Aim: find the share of Sb replaced by As at which AlGa2InSb4 (Cm) has a volume per atom of 29.887 Å³, within 0.300 Å³. Calculations with PBE in the unnamed plane-wave code. The calculations can be done at 0, 25, 50, 75 and 100 % and at no other settings.

Initial setting 0 %. Result: 31.607 Å³.

The starting setting was the end of the available range, and its value was too high. The search can move in one direction only. Next: 25 %, giving 30.014 Å³. The target was 29.887 Å³, and this result is within tolerance. Done.